Using biaxial strain in the (001) plane to adjust the volume per atom of Ag3Sb (Pmm2)

The goal is a volume per atom of 19.03 Å³ for Ag3Sb (Pmm2), with a tolerance of 0.01 Å³. We vary the biaxial strain in the (001) plane and calculate each case with PBEsol in SIESTA. Only a fixed set of settings can be run: -0.5, 0, +0.5 and +1 %.

A first calculation at 0 % gives 19.12 Å³.

Here the result is too high. Since stretching a crystal usually gives it more volume, we can tell where to look rather than guess. The next run uses −0.5 %, and it yields 19.04 Å³.

The result lies within the tolerance, so no further runs are needed.